**Searching crystals of space group R3m that contain selenium for a chosen band gap**

Out of 12 crystals of space group R3m that contain selenium, one with a band gap of 0.68 eV is sought, within 0.08 eV. Each candidate is calculated in turn with SCAN in VASP. The structures come from an earlier relaxation with PBEsol. The mean atomic mass is already known for every candidate:

| candidate | mean atomic mass (u) |
|---|---|
| Zn2SeS | 60.45 |
| GeSnTeSe | 99.48 |
| MgZn3Cd3Se7 | 79.32 |
| Cd2SeS | 83.96 |
| Cd5Te4Se | 115.14 |
| MnCdTeSe | 93.48 |
| Pb7Se3S4 | 129.68 |
| Zn3Cd2SeS4 | 62.82 |
| MgHgTeSe | 107.87 |
| CdPbTeSe | 131.55 |
| Hg2SeS | 128.05 |
| Mg2SeS | 39.91 |

Among crystals of space group R3m that contain selenium, a higher mean atomic mass mostly goes with a smaller band gap, according to earlier results. The search uses this as a guide. First comes Mg2SeS, with a band gap of 3.38 eV. The value lies above the target, so the next candidate needs a higher mean atomic mass. Hg2SeS, with 128.05 u, gives 0.00 eV. A linear estimate through the last two points gives a mean atomic mass of about 110.32 u. The nearest candidate still untried is MgHgTeSe, at 107.87 u, and it gives 0.00 eV. That is too low, so the next candidate has a lower mean atomic mass: MnCdTeSe, with 93.48 u. It gives 0.74 eV. This is the crystal the search was aiming for.